# Searching among crystals of four elements for a chosen volume per atom

Among 9 crystals of four elements, the task is to identify a crystal whose volume per atom equals 9.508 Å³ within 0.200 Å³. Each candidate in turn is calculated with MACE-MPA-0 in MACE 0.3.16. For all candidates the mean atomic mass is available in advance, as shown below.

```
candidate	structure	mean atomic mass (u)
Ba2NiWO6	Fm-3m	61.32
Zr2TiNbSi4	Pm	54.45
Na2TaNbO6	Fm-3m	41.58
CaLa2ZrO6	P2_1/c	50.51
La2ScAlO6	Fm-3m	44.58
ZrSn2Pb3O9	Cm	72.95
Ti4CrMoN6	C2/m	35.29
MgCd2CuO4	P3m1	47.08
NaLa3Au2O6	C2/m	77.47
```

For crystals of four elements, it is known from earlier results that the mean atomic mass and the volume per atom mostly rise together: those with a higher mean atomic mass tend to have a larger volume per atom. This served as a guide in choosing.

Starting with CaLa2ZrO6, the calculated volume per atom is 14.898 Å³. Since the result lies above the target, the next candidate should have a lower mean atomic mass. This is Ti4CrMoN6, with 35.29 u, and its calculation gives 9.404 Å³. With this result the search is complete: this crystal is the one that was looked for, and it took two runs to find it.